Which of 9 crystals that contain manganese has a Young's modulus of 155 GPa, within 9 GPa? We calculate the Young's modulus for one candidate at a time, with PET-OMat-S in UPET 0.3.1.

The volume per atom of every candidate is already known from earlier calculations. Here they are.

<table>
<tr><th>candidate</th><th>volume per atom (Å³)</th></tr>
<tr><td>MnRh2Si (Heusler)</td><td>13.34</td></tr>
<tr><td>Mn2CoIr (C2/m)</td><td>11.73</td></tr>
<tr><td>Y2Mn2N3Cl3 (P-6m2)</td><td>18.06</td></tr>
<tr><td>MnPtO3 (R3c)</td><td>11.51</td></tr>
<tr><td>VMnAl2B2 (Amm2)</td><td>10.57</td></tr>
<tr><td>MgMnTe2 (P-4m2)</td><td>33.20</td></tr>
<tr><td>Mn2HgS3 (Imm2)</td><td>23.68</td></tr>
<tr><td>SrMnNO2 (P4/mmm)</td><td>12.16</td></tr>
<tr><td>MnF2 (P4_2/mnm)</td><td>13.81</td></tr>
</table>

Among crystals that contain manganese, a larger volume per atom mostly goes with a lower Young's modulus, according to earlier results. The search uses this to pick the next candidate. VMnAl2B2 comes first. It gives 313 GPa. The result is above the target. We turn to a crystal with a larger volume per atom: Mn2HgS3, at 23.68 Å³. Its result is 44 GPa. A linear estimate points to a volume per atom near 18.27 Å³. The nearest remaining candidate is Y2Mn2N3Cl3, with 18.06 Å³. Its result is 52 GPa. The result is below the target. We turn to a crystal with a smaller volume per atom: MnPtO3, at 11.51 Å³. Its result is 152 GPa. That does it. MnPtO3 gives 152 GPa, within range of 155 GPa.